Among 12 crystals that contain silicon, the aim is one with a phonon-limited resistivity at 300 K of 35 μΩ cm, give or take 2 μΩ cm. The phonon-limited resistivity at 300 K is calculated with PBEsol in the unnamed code for one candidate after another. Earlier calculations already give the Drude plasma energy of each candidate, as the table shows.

```
candidate	structure	Drude plasma energy (eV)
VWSiC	Pmm2	3.472
NbWSi4	Cmmm	4.216
HfCu2Si2	I4/mmm	3.448
TaWSi2Ge2	P4mm	3.883
ZrMoSi	Fmmm	3.603
Ta2Si3Ge	P4mm	5.517
CoNiSi4	P4/mmm	5.618
TiWSi4	F222	3.471
ZrTaSi	Ima2	3.959
VWSi4	P4/mmm	3.546
NiPdSi2	Pmm2	5.320
TaSiC2	P3m1	3.875
```

Among crystals that contain silicon, a higher Drude plasma energy has mostly gone together with a lower phonon-limited resistivity at 300 K in earlier results, and that pattern guides the search.

The search starts with VWSiC, which gives 84 μΩ cm.

Since the value is above the target, Ta2Si3Ge follows, its Drude plasma energy of 5.517 eV being higher. It returns 10 μΩ cm.

To bring the value up, a crystal with a lower Drude plasma energy is chosen: NbWSi4, at 4.216 eV. It gives 13 μΩ cm.

Since the value is below the target, VWSi4 follows, its Drude plasma energy of 3.546 eV being lower. It returns 15 μΩ cm.

In the end, no crystal turned up. Between 3.472 eV and 3.546 eV is where the Drude plasma energy of the sought crystal ought to fall, according to both the rule behind the search and the values obtained so far, but every candidate not yet tried lies outside that band. The best near miss was VWSi4, at 15 μΩ cm.